**Finding the pressure that gives TeBr2 (rutile) the effective hole mass I want**

Which pressure brings the effective hole mass of TeBr2 (rutile) to 0.57 mₑ, within 0.03 mₑ, can be answered with r2SCAN+D3(BJ) calculations in GPAW, and that is what was done here. Keep in mind that the available settings are limited to 0, 1, 2 and 4 GPa.

A first calculation at 4 GPa comes out at 0.32 mₑ. The first run used the setting at the very end of the range, and its result was too low, so the search continued with the settings on the only side left, beginning with 2 GPa. It gave 0.49 mₑ. A straight line through the last two runs reaches the target at about 1.1 GPa. The nearest available setting is 1 GPa, which gives 0.66 mₑ. The search ends without a match. Between 1 GPa and 2 GPa, two adjacent settings, the result passes through 0.57 mₑ, but neither falls within the tolerance. The nearer of the two is 2 GPa, giving 0.49 mₑ, and a linear estimate places the target near 1.5 GPa.

All of the runs mentioned so far are collected below, in the order in which they were made.

```
pressure (GPa)  hole mass (mₑ)
4                         0.32
2                         0.49
1                         0.66
```